A wanted minimum optical phonon frequency among crystals of space group P3m1: work so far

I have 13 crystals of space group P3m1 to choose from, and I want one with a minimum optical phonon frequency of 37.3 cm⁻¹ within 1.0 cm⁻¹. I compute the minimum optical phonon frequency for one candidate at a time, with PBE in GPAW. Earlier calculations already provide the volume per atom of each candidate. I list these values here.

\begin{tabular}{lr}
\hline
candidate & volume per atom (Å³) \\
\hline
MgHgO2 & 15.02 \\
ZnCd2SeS2 & 25.08 \\
GaInBi2 & 36.54 \\
GaInAs2 & 26.72 \\
AgSbTeSe & 26.80 \\
InAlSb2 & 32.89 \\
AlInBAs3 & 22.16 \\
Ge5Sn3 & 28.38 \\
GaBSbAs & 20.23 \\
GaInSb2 & 33.13 \\
Li3LaBiP & 21.23 \\
Cd4Te3Se & 34.27 \\
Al2GaSb3 & 30.00 \\
\hline
\end{tabular}

To choose the next candidate, I relied on earlier results for crystals of space group P3m1: in these, a larger volume per atom mostly comes with a lower minimum optical phonon frequency.

1. First I calculated Li3LaBiP, and the minimum optical phonon frequency is 75.3 cm⁻¹.
2. Above target, so the next candidate is GaInBi2, with a larger volume per atom of 36.54 Å³. It gives 21.5 cm⁻¹.
3. A straight line through the last two results puts the target at a volume per atom of about 32.04 Å³. Of the remaining candidates, InAlSb2 comes nearest (32.89 Å³), and it gives 37.1 cm⁻¹.

This crystal meets the target of 37.3 cm⁻¹, and I stopped the search here.